Finding the strain along [010] under uniaxial stress that gives Al3GaSb2As2 (Pm) a chosen mean nearest-neighbour distance

Using UPET 0.3.1 with PET-OMat-S, we search for the strain along [010] under uniaxial stress at which Al3GaSb2As2 (Pm) reaches a mean nearest-neighbour distance of 2.551 Å, within 0.001 Å. Calculations are available only at the following settings: -1, 0, +1 and +2 %.

We start at 0 % and obtain 2.543 Å.

The value so far is too low. Since stretching a crystal usually moves its atoms apart, the next setting should lie on the side this indicates, so we try +1 %. It gives 2.547 Å.

A straight line through the last two runs reaches the target at about +2.0 %. The nearest available setting is +2 %, which gives 2.551 Å.

That is close enough to 2.551 Å, and the search stops after three runs.